The task is to determine the share of P replaced by Se that brings the density of states near the Fermi level of InB3P4 (P-4m2) to 0.21 states/eV per atom, allowing a deviation of 0.01 states/eV per atom. Each run is a PBEsol calculation in GPAW. Consider only 0, 6.25, 12.5 and 25 %, since runs at any other setting are not possible here.

At 6.25 %, the calculation yields 0.17 states/eV per atom. The first value lies below the target. A second run at 12.5 % is needed to find the direction, and it yields 0.21 states/eV per atom. The tolerance is satisfied, and the search is complete.